This search goes through 10 crystals that contain tin for an effective hole mass of 1.56 mₑ, within 0.05 mₑ. r2SCAN calculations in VASP 6.6.1 treat one candidate at a time. The crystal structures were relaxed beforehand with PBE. From earlier calculations, the band gap is known for every candidate:

| candidate | structure | band gap (eV) |
|---|---|---|
| Hf2GeSnO8 | Immm | 2.46 |
| HfSi2SnO8 | P3 | 3.94 |
| Hf4TiSiGeSnO16 | Pmmm | 2.10 |
| Si3SnC4 | R3m | 0.83 |
| HfSiSn2O8 | Immm | 2.50 |
| ScNbSn2O6 | Amm2 | 2.71 |
| Mg2GeSnO6 | R3 | 2.95 |
| ZrTiSn2O6 | P4mm | 1.91 |
| Si2GeSnO8 | Immm | 2.84 |
| Sn2Pb3Te3Se2 | I4mm | 0.33 |

Earlier results for crystals that contain tin suggest that a larger band gap usually comes with a larger effective hole mass. The search uses this.

Starting with ScNbSn2O6 gives 0.61 mₑ.

Below the target. HfSi2SnO8 has a larger band gap, 3.94 eV, and gives 1.59 mₑ.

This crystal meets the target of 1.56 mₑ, and the search ends after two runs.